For Al (hcp), we seek the thickness of a film with (10-10) faces that brings the mean nearest-neighbour distance to 2.6399 Å, allowing a deviation of 0.0050 Å. The values come from LAMMPS 22 Jul 2025 calculations with EAM. Calculations are available at 4.9, 7.4, 9.9 and 12.4 Å and at no other settings.

The first run, at 12.4 Å, gives 2.7387 Å. The first run was placed at one end of the range of settings, and its result came out too high. Only settings on one side are left to try, so the search moves to 7.4 Å, which gives 2.6825 Å. That step was in the right direction, though too short. Going on to 4.9 Å gives 2.6383 Å. Here the result agrees with the target of 2.6399 Å to within the tolerance, and the search closes after three runs.